### RuSi (CsCl type): finding the biaxial strain in the (001) plane that gives a chosen maximum zone-centre phonon frequency without LO shift

Which biaxial strain in the (001) plane puts the maximum zone-centre phonon frequency without LO shift of RuSi (CsCl type) at 229.6 cm⁻¹, within 2.0 cm⁻¹? Calculations with PET-OMat-S in UPET 0.3.1 settle it. Runs are only available at -1.6, -0.8, 0, +0.8 and +1.6 %.

First run at −0.8 %, result 242.7 cm⁻¹. That is too high, and one run doesn't tell which way to go, so I tried +0.8 %: 220.5 cm⁻¹.

Drawing a straight line through the last two results gives about +0.14 %. At 0 %, the closest setting, the result is 230.1 cm⁻¹. Close enough to 229.6 cm⁻¹, so that ends the search after three runs.